Problem: at which shear strain between [001] and [110] does the minimum optical phonon frequency of GeO2 (rutile) reach 212.9 cm⁻¹, within 0.6 cm⁻¹? Calculations with rigid-ion Morse in LAMMPS 22 Jul 2025 answer this. Runs can be done only at 0, +1.5, +3 and +4.5 %.

The first run, at 0 %, gives 217.8 cm⁻¹. Result of the first run: too high, at an extreme setting. That leaves the settings on one side only. Next: +1.5 %, which gives 216.6 cm⁻¹. Not far enough yet, so the search continues past the last setting to +3 %, with 212.8 cm⁻¹. Here the result meets the target of 212.9 cm⁻¹ within the tolerance, and the search is finished.